# How to pick, from crystals that contain thulium, a crystal with a chosen volume per atom

Our question: among 9 crystals that contain thulium, which one has a volume per atom of 24.18 Å³, to within 1.00 Å³? Each candidate is calculated separately with PBE in VASP. Each candidate's mean atomic mass is known in advance and appears in the table.

\begin{tabular}{lr}
\hline
candidate & mean atomic mass (u) \\
\hline
TmOsH (P6/mmm) & 120.06 \\
TmNbTe3 (P4/mmm) & 128.93 \\
TmOsH (P-3m1) & 120.06 \\
Sr4TmSi (R-3m) & 91.25 \\
TmI4 (Ccce) & 135.31 \\
TmI4 (I4/mmm) & 135.31 \\
TmI4 (Fm-3m) & 135.31 \\
TmZnS3 (cubic perovskite) & 66.10 \\
LiTmH4 (Pmn2\_1) & 29.98 \\
\hline
\end{tabular}

When we look at earlier results for crystals that contain thulium, a higher mean atomic mass tends to go with a larger volume per atom. That gives us a sensible way to choose.

1. Starting with TmI4 (Fm-3m), we get a volume per atom of 78.43 Å³.
2. Too high. The next candidate should have a lower mean atomic mass, so we take LiTmH4, at 29.98 u, and get 9.91 Å³.
3. From a linear estimate through the last two points, the target lay near a mean atomic mass of 51.92 u. The nearest candidate left was TmZnS3, with 66.10 u. Its result was 20.66 Å³.
4. A linear estimate from the last two results suggests a mean atomic mass of about 77.93 u. Among the crystals still left, Sr4TmSi is nearest, at 91.25 u. Its result is 41.98 Å³.

The search is now finished, and it has not found the crystal we were after. From the rule behind the search and the values computed so far, the mean atomic mass should fall between 66.10 u and 91.25 u. Checking the remaining candidates shows that none of them is in this range. The nearest result came from TmZnS3, at 20.66 Å³.